Which of these 13 crystals of space group P-3m1 that contain fluorine has a density of 6.951 g/cm³, within 0.200 g/cm³? The density is calculated with PBE in VASP 6.6.1, one candidate at a time.

The table below gives the known mean atomic mass of each candidate.

```json
[
  {"candidate": "LuF3", "mean atomic mass (u)": 58.0},
  {"candidate": "Cd2NF", "mean atomic mass (u)": 64.5},
  {"candidate": "Rb2SnF6", "mean atomic mass (u)": 44.8},
  {"candidate": "Cs2SnF6", "mean atomic mass (u)": 55.4},
  {"candidate": "YScF6", "mean atomic mass (u)": 31.0},
  {"candidate": "Cs4TaBiF12", "mean atomic mass (u)": 63.9},
  {"candidate": "LiAg5F6", "mean atomic mass (u)": 55.0},
  {"candidate": "Rb2HfF6", "mean atomic mass (u)": 51.5},
  {"candidate": "Al2GaF9", "mean atomic mass (u)": 24.6},
  {"candidate": "YSc2F9", "mean atomic mass (u)": 29.2},
  {"candidate": "GdScF6", "mean atomic mass (u)": 39.5},
  {"candidate": "LuScF6", "mean atomic mass (u)": 41.7},
  {"candidate": "K2SnF6", "mean atomic mass (u)": 34.5}
]
```

For crystals of space group P-3m1 that contain fluorine, earlier results point to a rule: a higher mean atomic mass usually means a higher density. That guides the choice of candidates.

First up is Rb2HfF6. Its density comes out at 4.654 g/cm³.

That is too low, so next comes a crystal with a higher mean atomic mass: Cd2NF, at 64.5 u. It gives 6.966 g/cm³.

This crystal is the one we were after, and the search ends.